Determination of the pressure at which AlGa2In2P5 (R3m) attains a target volume per atom

It was to be determined at which pressure the volume per atom of AlGa2In2P5 (R3m) comes to 22.17 Å³ within 0.02 Å³. Calculations were performed with CP2K at the PBE+D3(BJ) level. The accessible settings are restricted to 0, 0.5, 1 and 1.5 GPa, and no runs are possible at any other value.

The search was started at 0.5 GPa. The result was 22.31 Å³.

A value that is too high has been obtained up to this point. Since pressure lowers the volume per atom, the setting 1.5 GPa is selected next, and the result is 22.03 Å³.

According to a straight line through the last two runs, the target lies at about 1.00 GPa. The closest setting available, 1 GPa, gave 22.17 Å³.

The target of 22.17 Å³ is thus met within the tolerance, and the search is ended after three runs.

The runs are summarized below in chronological order.

| pressure (GPa) | volume per atom (Å³) |
|---|---|
| 0.5 | 22.31 |
| 1.5 | 22.03 |
| 1 | 22.17 |